The search covers 12 crystals of space group I-4m2 and seeks a Debye temperature of 144 K, within 20 K. Each step is one PET-MAD-S 1.6 calculation in UPET.

Each candidate's volume per atom, as found in earlier calculations, is given in the table.

| candidate | volume per atom (Å³) |
|---|---|
| WMoC | 12.4 |
| Cd5TeSe4 | 30.1 |
| Al2GaP3 | 20.4 |
| In2CuSbS2 | 25.3 |
| Hg5TeSe4 | 30.9 |
| Ga5As4P | 22.3 |
| GaIn2SbAs2 | 28.5 |
| Ti4CN2 | 11.0 |
| AlIn2As3 | 26.4 |
| InSi2SbO8 | 10.7 |
| VWC | 11.7 |
| Zr2Hf2CN2 | 13.9 |

Earlier results for crystals of space group I-4m2 show that those with a larger volume per atom mostly have a lower Debye temperature. This guides the choice. Ga5As4P is calculated first and gives 338 K. Too high, so next a crystal with a larger volume per atom: Cd5TeSe4, at 30.1 Å³. It gives 180 K. The value exceeds the target, so the choice moves to a larger volume per atom. Hg5TeSe4 (30.9 Å³) gives 136 K. The search is over: this is the crystal sought. Total: three runs.